Calculations with PBEsol in VASP 6.6.1 are performed on one candidate at a time to find which of 9 films that contain tantalum has a density of states near the Fermi level of 0.52 states/eV per atom, within 0.03 states/eV per atom. Values of the mean nearest-neighbour distance are available from earlier calculations for all candidates and are collected in the table below.

\begin{tabular}{lrrr}
\hline
candidate & crystal structure & film & mean nearest-neighbour distance (Å) \\
\hline
TaNb(100) & Cmmm & 9.8 Å & 2.756 \\
MgTa2ZnN4(110) & – & 9 Å, Zn at the surface & 2.111 \\
TiTaSi4(001) & P2/c & 6.2 Å & 2.454 \\
TaSi2(001) & I4/mmm & 4.1 Å & 2.508 \\
TaCrO4(010) & Cmmm & 13.1 Å & 1.940 \\
TaMoN2(100) & Imm2 & 5.8 Å & 2.056 \\
Ta2Nb4C3(10-10) & – & 8 Å, Ta at the surface & 2.135 \\
TaNbC(11-20) & P3m1 & 7.8 Å & 2.112 \\
Ta3NbN4(100) & Imm2 & 7.3 Å & 2.131 \\
\hline
\end{tabular}

Earlier results indicate that, within films that contain tantalum, the density of states near the Fermi level mostly rises with the mean nearest-neighbour distance: those with a larger mean nearest-neighbour distance have a higher density of states near the Fermi level. The search was directed on this basis.

A value of 0.90 states/eV per atom is found for the first candidate, TaNb(100). To lower the result, a crystal with a smaller mean nearest-neighbour distance is selected: TiTaSi4(001) (2.454 Å). Its calculation yields 0.74 states/eV per atom. The last two results, joined by a straight line, indicate a mean nearest-neighbour distance of approximately 2.039 Å. The candidate closest to this, TaMoN2(100) (2.056 Å), gives 0.53 states/eV per atom. This crystal meets the target within the tolerance and is thus the one being looked for.